The question addressed is at which share of Sc replaced by Al the mean nearest-neighbour distance of Y2Sc3In3N8 (Cmm2) comes to 2.220 Å, within 0.005 Å. It is answered with PBE calculations in the unnamed code. The available settings are limited to 0, 33.3, 66.7 and 100 %.

A value of 2.052 Å results from the initial run at 100 %. 33.3 % was chosen next and gave 2.231 Å. It was selected because the first run, made at an extreme setting, gave a value that was too low, which leaves only the settings on one side. The target is enclosed by the runs at 33.3 % and 100 %, so 66.7 % is calculated next and gives 2.218 Å. This lies within the tolerance of the target, and the search is stopped here.